### Strain along [010] under uniaxial stress needed for a given transverse strain in SiGeN2O (Cm)

SiGeN2O (Cm): the strain along [010] under uniaxial stress that gives a transverse strain of 0.40 % within 0.05 % is sought. Each run uses CHGNet 0.3.0+D3(BJ) in the chgnet package. We can compute at -3, -1.5, +1.5 and +3 %, and at no setting in between.

Starting at +1.5 %: -0.24 %. Current result: too low. Because a crystal that is stretched in one direction usually shrinks across it, -3 % is the setting to try next. The run gives 0.54 %. The last two runs put the target at about -2.2 % on a straight line. The closest setting, -1.5 %, gives 0.31 %. The target of 0.40 % is bracketed by the neighbouring settings -3 % and -1.5 %, yet both results miss the tolerance. The nearer one is -1.5 %, giving 0.31 %. A straight line between them reaches 0.40 % at about -2.1 %. No available setting meets the target.